### Search over strain along [11-20] under uniaxial stress for a target mean nearest-neighbour distance in AlGaPN (P3m1)

Objective: a mean nearest-neighbour distance of 2.0278 Å ± 0.0005 Å for AlGaPN (P3m1), reached by adjusting the strain along [11-20] under uniaxial stress. Method: MACE-MPA-0+D3(BJ), run in MACE. Runs can only be made at the following settings: -3, -2, -1 and 0 %.

At −1 %, the first calculation yields 2.0243 Å. Status: the value is too low. It is known that stretching a crystal usually moves its atoms apart. Setting 0 % lies on the side this indicates, and its result is 2.0276 Å. The search ends here, since the result is close enough to the target. Total: two runs.